Required strain along [0001] under uniaxial stress for a target uniaxial stress in GaInP2 (P3m1)

This memo tracks a search on GaInP2 (P3m1). The strain along [0001] under uniaxial stress is varied until the uniaxial stress is 2.23 GPa within 0.20 GPa. All runs use PET-OMat-S+D3(BJ) in UPET 0.3.1. We can run at -1.6, -0.8, +0.8 and +1.6 % and at no other setting.

We begin at −1.6 % and get −2.20 GPa.
The value so far is too low. Since more stretching needs more tensile stress, the next setting is +0.8 %. It gives 1.11 GPa.
A straight line through the last two runs reaches the target at about +1.61 %. The nearest available setting is +1.6 %. It gives 2.17 GPa.
This falls within the tolerance, and the search is done.